Which of 11 crystals of three elements has an effective hole mass of 0.48 mₑ, within 0.02 mₑ? We calculated the effective hole mass with PBEsol+D3(BJ) in VASP, one candidate at a time. These calculations were performed on structures relaxed earlier with r2SCAN. The following table gives the band gap of the candidates, taken from earlier calculations.

| candidate | structure | band gap (eV) |
|---|---|---|
| Al3InO6 | R-3 | 3.77 |
| GaAlAs2 | Cm | 0.84 |
| AlInP2 | I-42d | 1.58 |
| GaAlP2 | Cm | 1.55 |
| InAlSb2 | I-42d | 0.48 |
| Ga7As6P | R3 | 0.59 |
| Ga5AsP4 | Imm2 | 1.33 |
| AlInAs2 | I-42d | 0.71 |
| GaIn3S6 | R3 | 0.30 |
| SrIn2Se4 | Cccm | 1.63 |
| SrCa2As2 | P-3m1 | 1.49 |

Earlier results for crystals of three elements show that those with a larger band gap mostly have a larger effective hole mass. This trend was used to guide the choice among the candidates.

We began with Ga5AsP4, for which the effective hole mass is 0.20 mₑ. With the value below the target, the search moved to SrIn2Se4, a crystal with a larger band gap (1.63 eV), which gives 0.67 mₑ. A straight line through the two most recent results meets the target at a band gap near 1.51 eV. The nearest remaining candidate, SrCa2As2 with 1.49 eV, gives 0.49 mₑ. This agrees with the target of 0.48 mₑ within the tolerance, so this crystal is the one sought, identified after three runs.